Using UPET with PET-OMat-S, we search for the biaxial strain in the (001) plane at which the mean nearest-neighbour distance of PdRuGe (P4/nmm) comes to 2.4613 Å within 0.0002 Å. Runs are only possible at the following settings: -1.5, 0, +1.5 and +3 %.

A first calculation at 0 % yields 2.4670 Å.

The result lies above the target. To learn which way to go, we add a run at -1.5 %, which gives 2.4723 Å.

A straight line through the last two runs reaches the target at about +1.6 %. The nearest available setting is +1.5 %, which gives 2.4618 Å.

That moved toward the target without reaching it, so the next run goes further, to +3 %, and gives 2.4606 Å.

The target of 2.4613 Å falls in the gap between two neighbouring settings, +1.5 % and +3 %. Since neither result is within the tolerance, there is no setting to report. The best available is +1.5 %, which gives 2.4618 Å, and a linear estimate between the two places the target at about +2.1 %.